Adjustment of thickness of a film with (010) faces to reach a set work function for WSiGe (Cmmm)

The aim was to find the thickness of a film with (010) faces at which the work function of WSiGe (Cmmm) reached 4.233 eV, within 0.006 eV. This was determined by calculations with RPBE in VASP 6.6.1. The geometries used here came from an earlier relaxation with LDA. Only the settings 4, 8, 11.9 and 15.9 Å were open to calculation.

The run at 4 Å came first and gave 4.348 eV.

At the outermost setting, the first run had returned a value above the target. The search continued on the one remaining side with 11.9 Å, which gave 4.269 eV.

The result had moved toward the target without reaching it, so 15.9 Å, further in the same direction, was tried next and gave 4.233 eV.

This lay within the tolerance, and no further settings were tried.